Among 12 crystals of space group P6_3/mmc, which one reaches a maximum zone-centre phonon frequency without LO shift of 609 cm⁻¹, within 20 cm⁻¹? Calculations with r2SCAN in the unnamed code go through them one at a time. Each candidate's bulk modulus is available from earlier work, summarised here:

| candidate | bulk modulus (GPa) |
|---|---|
| InCuO2 | 140.49 |
| Ti2AlB | 116.92 |
| LiAgGe | 64.58 |
| Zr2RuB | 152.85 |
| MnAl2Si | 152.96 |
| Zr2HfC | 127.95 |
| CuScO2 | 149.92 |
| AlCuO2 | 188.40 |
| Ta4SiC3 | 281.10 |
| Nb2SnC | 170.71 |
| GaCuO2 | 174.85 |
| NaIn2 | 31.78 |

Earlier results for crystals of space group P6_3/mmc show that those with a higher bulk modulus mostly have a higher maximum zone-centre phonon frequency without LO shift, which helps guide the choice.

The search opens with MnAl2Si, and the result is 414 cm⁻¹.

That is too low, so a crystal with a higher bulk modulus is next: GaCuO2, whose bulk modulus is 174.85 GPa. It gives 767 cm⁻¹.

A linear estimate from the last two results points to a bulk modulus of about 165.05 GPa. The closest remaining candidate is Nb2SnC (170.71 GPa), which gives 622 cm⁻¹.

This crystal meets the target, so the search is done.